Which biaxial strain in the (001) plane yields a strain normal to the plane of −1.557 % (within 0.300 %) for Al3Ni9C (P4/mmm)? We answer with PET-OMat-S calculations in UPET. Runs are possible at -2.4, -1.2, +1.2 and +2.4 %, and at no other setting.

We start at −1.2 % and obtain 1.525 %.

We know that a crystal that is stretched in a plane usually gets thinner across it. With the current value too high, this points to +2.4 %, which yields −3.078 %.

Through the last two results, a straight line hits the target near +1.2 %. At +1.2 %, the nearest setting we can use, we get −1.510 %.

That is close enough to the target −1.557 %, and the search ends. It takes three runs in total.